Using UPET 0.3.1 with PET-OMAD-S, I went through 14 crystals of space group P3m1 that contain nitrogen one at a time to find one with a bulk modulus of 89.6 GPa, within 8.0 GPa.

The table lists the volume per atom of each candidate, known from previous calculations.

```
candidate    volume per atom (Å³)
ZrNb2CN2                     11.1
Ti2WCN2                       9.7
AlGa2BN4                      9.8
YSc2Al3N6                    10.2
In3SbPN                      24.4
TiNb2CN2                     10.3
HfNb2CN2                     11.0
TaNb4CN4                     10.8
Ga3AsPN                      17.8
Al3P2N                       16.8
Ta2WMoN4                     10.3
Al2Ga4PN5                    12.2
Al3Ga5As5N3                  18.0
B3AsPN                       10.4
```

Past results on crystals of space group P3m1 that contain nitrogen point one way. A larger volume per atom usually comes with a lower bulk modulus, and that helps decide what to try. HfNb2CN2 goes first and comes out at 264.9 GPa. Too high. Going to a larger volume per atom, I picked Al3Ga5As5N3 (18.0 Å³), which gives 86.5 GPa. This result fits, so this crystal is the answer and the search ends.